We have 11 crystals of space group P-4m2 and want the one whose Debye temperature is 257.8 K, give or take 10.0 K. Each candidate is calculated separately with MACE-MPA-0 in MACE 0.3.16. Previous calculations have already provided the volume per atom of all candidates, as shown here:

```
candidate    volume per atom (Å³)
SiGeSn2                    27.835
TiCo8Mo3                   12.191
MnFeCo2Ni4                 11.339
HoGa3Cd2Co                 19.477
Mn4FeCoGe2                 11.870
InAlSb2                    32.816
La4MnFe3Si4                19.812
NbGe2Sn                    27.699
Si3Pb                      25.108
ScInN2                     15.397
GaInSb2                    32.859
```

For crystals of space group P-4m2, previous results suggest that the volume per atom and the Debye temperature tend to move in opposite directions. So a candidate with a larger volume per atom is likely to have a lower Debye temperature. The first candidate is Mn4FeCoGe2, and its Debye temperature comes out at 444.9 K. The result is above the target, so I moved to a crystal with a larger volume per atom, namely Si3Pb (25.108 Å³). That gives 246.1 K. The result is below the target, so I moved to a crystal with a smaller volume per atom, namely HoGa3Cd2Co (19.477 Å³). That gives 269.4 K. Fitting a straight line to the last two results gives a volume per atom of about 22.280 Å³. The remaining candidate closest to that is La4MnFe3Si4 (19.812 Å³), and it comes out at 257.9 K. So this crystal is the one, found after four runs.